Which biaxial strain in the (111) plane brings the density of VNiSi (half-Heusler) to 5.55 g/cm³, give or take 0.02 g/cm³? The calculations below, done with PBEsol in Quantum ESPRESSO, settle it. Settings other than 0, +1.5, +3 and +4.5 % could not be run, so only those values are covered.

First try: 0 %, which gives 5.75 g/cm³. The value so far is too high. Since stretching a crystal usually lowers its density, the next setting to try is +1.5 %, which gave 5.64 g/cm³. Drawing a straight line through the last two points puts the target near +2.7 %. At +3 %, the closest setting available, the result is 5.54 g/cm³. Close enough: the result is within tolerance, and three runs were needed in total.